The aim is to find the share of In replaced by Al at which InO (I4/mmm) has a volume per atom of 18.10 Å³, within 0.30 Å³. Method: HSE06 in VASP 6.6.1. The available settings are 0, 25, 50, 75 and 100 %, and no others can be run.

A run at 25 % yields 16.74 Å³. This falls short of the target. To find the direction, a second run is made at 75 %. The result is 13.97 Å³.

A straight line through the two latest runs points to about 0 %. The run at 0 %, closest to it, gives 18.21 Å³. The result lies within the tolerance, so no further run is needed.